Picking one of the sheets that contain selenium by its minimum direct gap

The task was to find a crystal with a minimum direct gap of 1.130 eV, within 0.040 eV, among 12 sheets that contain selenium. Calculations used rVV10 in the unnamed code, one crystal after another.

The table shows the mean nearest-neighbour distance of the candidates, as found in earlier calculations.

| candidate | form | mean nearest-neighbour distance (Å) |
|---|---|---|
| Mo5Te2Se8 | 2 layers | 2.590 |
| PbSeO3 | 3 layers | 1.880 |
| Mo2SeS3 | single layer | 2.454 |
| BiSb5Te6Se3 | 2 layers | 3.039 |
| BiSe2 | single layer | 2.638 |
| GeSnSb4Se8 | 2 layers | 2.857 |
| Sn3TeSe8 | single layer | 2.783 |
| ZrHf2Se4S2 | 2 layers | 2.629 |
| ZrSeS | 2 layers | 2.624 |
| WTeSe | parallel, Se over a hollow | 2.646 |
| Sb2Se3 | 2 layers | 2.705 |
| PbAs2Te2Se2 | single layer | 2.909 |

Among sheets that contain selenium, a larger mean nearest-neighbour distance had mostly gone with a smaller minimum direct gap in earlier results. We used this to choose.

A first calculation on Sn3TeSe8 gave a minimum direct gap of 0.812 eV. Below the target. A crystal with a smaller mean nearest-neighbour distance was needed. We took WTeSe (2.646 Å), which gave 0.676 eV. WTeSe moved the result away from the target, contrary to the rule. Other things besides mean nearest-neighbour distance mattered. The search went on. Since we are below the target, we move to a smaller mean nearest-neighbour distance and try Mo2SeS3, with a mean nearest-neighbour distance of 2.454 Å. This gives 1.555 eV. A linear estimate placed the target at a mean nearest-neighbour distance of about 2.547 Å. Among the remaining crystals, Mo5Te2Se8 was closest at 2.590 Å. It came out at 1.246 eV. Fitting a straight line to the last two results gave a mean nearest-neighbour distance of about 2.641 Å. The next run was on BiSe2, with 2.638 Å. The value was 1.127 eV. This was the one. It met the target of 1.130 eV, and the search ended after five runs.